Candidates among crystals that contain titanium with a prescribed effective electron mass

Sought: a crystal among 15 crystals that contain titanium whose effective electron mass is 1.08 mₑ, within 0.08 mₑ. The effective electron mass is obtained with MS2 in VASP, for one candidate at a time. All calculations were performed on structures previously relaxed with PBEsol.

Values of the band gap from earlier calculations are given below for all candidates.

| candidate | structure | band gap (eV) |
|---|---|---|
| TiSiC2 | P6_3mc | 1.312 |
| Sr2TiPbO6 | P4/mmm | 1.510 |
| BaCaTi2O6 | I-42m | 2.358 |
| Yb2Ti2O7 | Fd-3m | 3.020 |
| Ba2HfTiO6 | P4/mmm | 2.664 |
| Hf2TiSnO8 | P3m1 | 4.102 |
| TiSiC2 | P3m1 | 1.289 |
| TiSiO4 | P6_3mc | 4.487 |
| Sc2Ti2O7 | Fd-3m | 2.689 |
| TiSiSn2O8 | P3m1 | 3.411 |
| TiGe2O6 | C2 | 4.494 |
| Hf3TiO8 | P-43m | 3.839 |
| ZrTiSn2O6 | I4mm | 1.416 |
| BaSrTi2O6 | P4mm | 2.225 |
| Ca2ZrTiO6 | P4mm | 3.394 |

The choice was guided by earlier results for crystals that contain titanium, in which the effective electron mass is mostly larger where the band gap is larger.

Hf3TiO8 is calculated first. An effective electron mass of 2.19 mₑ is obtained. Since the value is too high, a candidate with a smaller band gap is chosen. BaSrTi2O6 (2.225 eV) gives 0.61 mₑ. A straight line through the last two results puts the target at a band gap of about 2.705 eV. Of the remaining candidates, Sc2Ti2O7 comes closest with 2.689 eV, and it gives 1.10 mₑ. The target 1.08 mₑ is thereby met, so this crystal was taken as the one looked for.